Search over thickness of a film with (11-20) faces for the minimum direct gap of CdS (wurtzite)

Goal: find the thickness of a film with (11-20) faces at which the minimum direct gap of CdS (wurtzite) reaches 1.882 eV, within 0.020 eV. Calculations with PBEsol in VASP. Only 6.2, 8.3, 10.3 and 12.4 Å are open for calculation.

Starting at 10.3 Å: 1.730 eV. Result too low, direction unknown. At 8.3 Å: 1.870 eV. The target is met within tolerance after two runs. No further runs.